# Selecting from crystals that contain aluminium by effective electron mass

This section searches 14 crystals that contain aluminium for an effective electron mass of 1.163 mₑ, within 0.020 mₑ. Each candidate is calculated in turn with PBEsol in VASP. The following table gives the minimum direct gap of each candidate. The values come from earlier calculations.

<table>
<tr><th>candidate</th><th>structure</th><th>minimum direct gap (eV)</th></tr>
<tr><td>AlIn3O6</td><td>R32</td><td>1.794</td></tr>
<tr><td>SrZrAl2O6</td><td>Imm2</td><td>3.468</td></tr>
<tr><td>AlInAu2S4</td><td>P222_1</td><td>0.735</td></tr>
<tr><td>NbAlPb2O6</td><td>Fm-3m</td><td>2.607</td></tr>
<tr><td>Sc3AlInN5</td><td>Imm2</td><td>0.973</td></tr>
<tr><td>Al5In3Sb8</td><td>Cm</td><td>0.700</td></tr>
<tr><td>La3ScAl2O9</td><td>Cmmm</td><td>3.161</td></tr>
<tr><td>ScAl2Ga2N5</td><td>R3m</td><td>2.575</td></tr>
<tr><td>AlGa2InP4</td><td>Pm</td><td>1.463</td></tr>
<tr><td>Al7GaP8</td><td>R3m</td><td>2.125</td></tr>
<tr><td>Al6GaInN8</td><td>C2/m</td><td>3.078</td></tr>
<tr><td>AlGa2BP4</td><td>P3m1</td><td>0.637</td></tr>
<tr><td>ZnAl4CdSe8</td><td>C2</td><td>2.070</td></tr>
<tr><td>AlIn3N4</td><td>R-3m</td><td>0.856</td></tr>
</table>

Among crystals that contain aluminium, a larger minimum direct gap mostly goes with a larger effective electron mass. The search uses this to pick candidates.

1. The first run is for Al7GaP8. It gives 0.328 mₑ.
2. This is below the target. The next crystal is La3ScAl2O9, whose minimum direct gap of 3.161 eV is larger. It gives 0.549 mₑ.
3. The result is too low. So the search turns to a larger minimum direct gap. The choice is SrZrAl2O6, at 3.468 eV. Its result is 1.171 mₑ.

SrZrAl2O6 gives 1.171 mₑ, close enough to 1.163 mₑ. No further candidate is needed.